The exercise asked which of 9 point defects in crystals that contain arsenic had a change in volume per atom of 1.99 %, within 0.10 %. The change in volume per atom was calculated with PBEsol in VASP 6.6.1, one candidate at a time.

Each candidate's distance to the site's neighbours had been calculated earlier. The values were as follows.

```
candidate     crystal structure                      defect  mean distance to neighbours (Å)
AlInSbAs                    R3m  Pb-doped, cell of 32 atoms                             2.83
Al3GaSb3As                  R3m  Sn-doped, cell of 32 atoms                             2.81
In5As4P                     R3m  Se-doped, cell of 30 atoms                             2.74
GaIn5As5P                  P3m1  Ge-doped, cell of 36 atoms                             2.58
In4Sb3As                   Amm2                      25% Cd                             2.73
NbSiAs                   P4/nmm  Zr-doped, cell of 24 atoms                             2.72
Al2Ga2In3As7                R3m                    4.76% Te                             2.78
Ga2InAs3                     R3  Si-doped, cell of 24 atoms                             2.39
In3AsP2                    P3m1                    8.33% Zn                             2.41
```

Among point defects in crystals that contain arsenic, earlier results showed that the change in volume per atom was mostly larger where the distance to the site's neighbours was larger. The search followed this trend. A first run was made for Zr-doped NbSiAs, giving 1.29 %. Since the value was below the target, the search moved to a larger distance to the site's neighbours with Al2Ga2In3As7 with 4.76% Te, at 2.78 Å, which gave 1.71 %. A straight line through the last two results put the target at a distance to the site's neighbours of about 2.82 Å. Of the remaining candidates, Sn-doped Al3GaSb3As came nearest, at 2.81 Å, and gave 1.99 %. At 1.99 %, the result for Sn-doped Al3GaSb3As met the target, and three runs had been needed in all.